### A target formation energy sought across crystals of four elements

This record addresses the following question: which of 12 crystals of four elements has a formation energy of -2.09 eV/atom, within 0.10 eV/atom? The formation energy is calculated for one candidate at a time with PBEsol in GPAW 26.7.0.

The mean atomic mass of each candidate is already known and is listed below.

```
candidate            mean atomic mass (u)
Al5GaIn2As8 (Imm2)                   64.6
MgZnCd2Te4 (I-4)                    103.1
Y2NiSnO6 (P4/mmm)                    45.1
MgZnSeS (R3m)                        50.2
Cs3Sn2PbBr9 (P-3m1)                 104.2
Y2TaNbO8 (P-1)                       48.3
LiCuAsCl (Pmmn)                      45.2
NaLiV2Se4 (P2/m)                     56.0
Ca2TiSnO6 (I4/m)                     34.3
La2AgPtGe2 (P-6m2)                  121.0
Na2CeYSe4 (C2/m)                     73.9
TiTaCo5Ru (Pmm2)                     78.1
```

Among crystals of four elements, a higher mean atomic mass has mostly gone with a higher formation energy in earlier results, and the search uses this as a guide.

The first calculation, for Al5GaIn2As8, yields -0.34 eV/atom. To bring the result down, a crystal with a lower mean atomic mass is chosen, namely Ca2TiSnO6 at 34.3 u, and it yields -2.74 eV/atom. A linear estimate from the last two results places the target near a mean atomic mass of 42.5 u. The closest remaining candidate is Y2NiSnO6, at 45.1 u, which yields -2.11 eV/atom. With this result the target of -2.09 eV/atom is met within the tolerance, and this crystal is therefore the answer.